This search goes through 10 crystals that contain oxygen to find one with an effective hole mass of 0.980 mₑ within 0.040 mₑ. The calculations use r2SCAN+D3(BJ) in VASP 6.6.1, one crystal at a time. Before these calculations, all structures were relaxed with PBE+D3(BJ). For each candidate, the minimum direct gap is already known from previous calculations. The values are:

| candidate | structure | minimum direct gap (eV) |
|---|---|---|
| Sr3Ga2Cl2O5 | I4/mmm | 3.127 |
| ZnPb3O4 | P4mm | 2.045 |
| ZnSn3O4 | Pmm2 | 1.933 |
| MgSn3O4 | P4mm | 2.117 |
| Ca3Ga2Cl2O5 | I4/mmm | 4.075 |
| PbO | Pmn2_1 | 2.184 |
| CdSn3O4 | P4mm | 1.384 |
| Mg3Ga2Cl2O5 | I4/mmm | 2.828 |
| ZnSn3O4 | P4mm | 1.917 |
| Mg3ZnO4 | P4mm | 1.895 |

For crystals that contain oxygen, previous results indicate that the effective hole mass is mostly larger where the minimum direct gap is larger. This trend is used to choose candidates. A first calculation, for Mg3ZnO4, yields 0.749 mₑ. Since the value is too low, the next candidate is PbO, with a larger minimum direct gap of 2.184 eV. Its result is 3.003 mₑ. Since the value is too high, the next candidate is ZnSn3O4 (P4mm), with a smaller minimum direct gap of 1.917 eV. Its result is 0.856 mₑ. From a linear estimate through the last two results, the target lies near a minimum direct gap of 1.932 eV. The closest remaining candidate is ZnSn3O4 (Pmm2), at 1.933 eV, which gives 0.628 mₑ. Contrary to the rule of thumb, ZnSn3O4 (Pmm2) lies further from the target than before. So the minimum direct gap does not decide alone, and we go on. To bring the value up, we go to a larger minimum direct gap. The candidate MgSn3O4, at 2.117 eV, gives 0.973 mₑ. The search is complete after five runs, with this crystal as the result.